**Screening crystals of space group I4/mmm for a target maximum zone-centre phonon frequency without LO shift**

Among 8 crystals of space group I4/mmm, I looked for one with a maximum zone-centre phonon frequency without LO shift of 369.30 cm⁻¹ within 10.00 cm⁻¹, calculating the maximum zone-centre phonon frequency without LO shift with PET-MAD-S 1.6 in UPET 0.3.1 for one candidate at a time. The following table gives the previously calculated bulk modulus for each candidate.

| candidate | bulk modulus (GPa) |
|---|---|
| V3Pd2 | 167 |
| Zr2Ta3C5 | 236 |
| Sn5Te4S | 40 |
| Hf2Ta3C5 | 242 |
| Hf3Nb2C5 | 245 |
| NbV2Mo2C5 | 261 |
| Ti2Ta3C5 | 248 |
| YPd2Si2 | 129 |

I chose candidates using a trend seen in earlier results for crystals of space group I4/mmm: those with a higher bulk modulus mostly also have a higher maximum zone-centre phonon frequency without LO shift. I started the search with Ti2Ta3C5, whose maximum zone-centre phonon frequency without LO shift came out as 641.01 cm⁻¹. Since the result is above the target, the next candidate was YPd2Si2, with a lower bulk modulus of 129 GPa. This gave 449.30 cm⁻¹. The value exceeds the target. I therefore chose a candidate with a lower bulk modulus, namely Sn5Te4S (40 GPa), and obtained 151.22 cm⁻¹. The search did not yield a crystal with the target value of 369.30 cm⁻¹. From the trend in my results and the rule I followed, the bulk modulus of such a crystal should lie between 40 GPa and 129 GPa, but no candidate that I have not yet computed falls there. The closest was YPd2Si2, with 449.30 cm⁻¹.